## The change in volume per atom we want: a search through tin-doped crystals that contain tellurium

The task is to find, among 14 tin-doped crystals that contain tellurium, one whose change in volume per atom is 1.2 %, within 0.1 %. I calculate candidates one by one with LDA in CP2K.

From earlier calculations, the candidates have the following values of distance to the site's neighbours.

| candidate | crystal structure | defect | mean distance to neighbours (Å) |
|---|---|---|---|
| GeBi2Sb2Te7 | P3m1 | Sn-doped, cell of 36 atoms | 3.097 |
| Ga3InTeSe3 | P3m1 | Sn-doped, cell of 32 atoms | 2.727 |
| BiTe | P-3m1 | Sn-doped, cell of 36 atoms | 2.946 |
| Ge2BiSb3Te8 | P1 | Sn-doped, cell of 28 atoms | 3.077 |
| Bi3Te2S | P-3m1 | Sn-doped, cell of 36 atoms | 3.089 |
| CdTe | wurtzite | Sn-doped, cell of 36 atoms | 3.006 |
| Bi3Sb3Te8Se | Cm | Sn-doped, cell of 30 atoms | 3.098 |
| GeSb2Te2S2 | R3m | Sn-doped, cell of 28 atoms | 2.931 |
| GeSb2Te4 | R-3m | Sn-doped, cell of 28 atoms | 3.018 |
| ZnTe | wurtzite | Sn-doped, cell of 36 atoms | 2.968 |
| ZnCu2SiTe4 | I-42m | Sn-doped, cell of 32 atoms | 2.549 |
| SiBi4Te7 | P-3m1 | Sn-doped, cell of 48 atoms | 3.103 |
| Ge2Sb2Te5 | P-3m1 | Sn-doped, cell of 36 atoms | 3.075 |
| GaIn2Te3 | P-3m1 | Sn-doped, cell of 24 atoms | 3.050 |

Among tin-doped crystals that contain tellurium, a larger distance to the site's neighbours mostly goes with a smaller change in volume per atom, according to earlier results. That guides which candidate I try. The first candidate is Sn-doped GeSb2Te2S2, with a change in volume per atom of 1.5 %. Too high, so I move to a larger distance to the site's neighbours. Sn-doped ZnTe has 2.968 Å and comes out at 2.7 %. The result for Sn-doped ZnTe moves away from the target, against the rule of thumb, so the distance to the site's neighbours is not all that counts. Since the result lies above the target, I pick Sn-doped SiBi4Te7, whose distance to the site's neighbours is larger at 3.103 Å. It gives -0.7 %. A straight line through the last two results puts the target at a distance to the site's neighbours of about 3.028 Å. Of the crystals left, Sn-doped GeSb2Te4 comes nearest (3.018 Å), and it gives 1.2 %. This lies within the tolerance, so the search ends with this crystal after four runs.